The question was at which pressure the lattice parameter a of AlP (zinc blende) came to 5.4413 Å, within 0.0060 Å. This was answered by PET-OMAD-S calculations in UPET 0.3.1. Runs were possible only at 0, 1.5, 3 and 6 GPa.

A first calculation at 0 GPa gave 5.4707 Å. Result too high. Because pressure usually shortens the lattice parameters, the search moved to 3 GPa, which returned 5.4095 Å. A linear estimate placed the target at about 1.4 GPa. The run was made at 1.5 GPa instead, as the nearest possible setting, and gave 5.4389 Å. The search ended here, since the result was inside the tolerance. Total: three runs.